Screening crystals that contain chlorine for a desired density

Among 13 crystals that contain chlorine, one with a density of 5.521 g/cm³ within 0.100 g/cm³ is sought. Candidates are calculated one after the other with PBE using GPAW. Each candidate is listed below together with its mean atomic mass, which is already known.

| candidate | structure | mean atomic mass (u) |
|---|---|---|
| Sn4Sb2BrCl | P2/m | 104.2 |
| Li2Ag2BrCl3 | Pmm2 | 52.0 |
| BaClF | P4/nmm | 63.9 |
| GeHClO | Pmm2 | 31.3 |
| Li2Au3Cl6 | C2/m | 74.3 |
| K5ICl4 | P4/mmm | 46.4 |
| Mg2AsCl | P3m1 | 39.7 |
| NaCl | P6_3/mmc | 29.2 |
| K5Br2Cl3 | C2/m | 46.2 |
| SrMgCl4 | R-3m | 42.3 |
| Rb2WCl2F4 | P4/mmm | 55.7 |
| VCrCl2F6 | Fm-3m | 28.8 |
| Cs2Pb2Cl5F | Amm2 | 87.6 |

Among crystals that contain chlorine, a higher mean atomic mass has generally been found to accompany a higher density in earlier results. The selection of candidates is guided accordingly. Starting with Li2Ag2BrCl3, the calculated density is 4.149 g/cm³. To raise the result, a candidate with a higher mean atomic mass is selected, namely Li2Au3Cl6 (74.3 u). It yields 4.969 g/cm³. Drawing a straight line through the two most recent results, the target corresponds to a mean atomic mass of roughly 89.3 u. Among the candidates left, Cs2Pb2Cl5F, with 87.6 u, lies closest, and its calculation gives 4.252 g/cm³. The result for Cs2Pb2Cl5F moved away from the target, contrary to the rule of thumb, which shows that the mean atomic mass is not the only factor. Since the result falls short of the target, the next candidate is chosen with a higher mean atomic mass. This is Sn4Sb2BrCl, with a mean atomic mass of 104.2 u, and its calculation yields 5.521 g/cm³. The deviation from the target lies within the tolerance. This crystal is accordingly the one sought, found after four runs.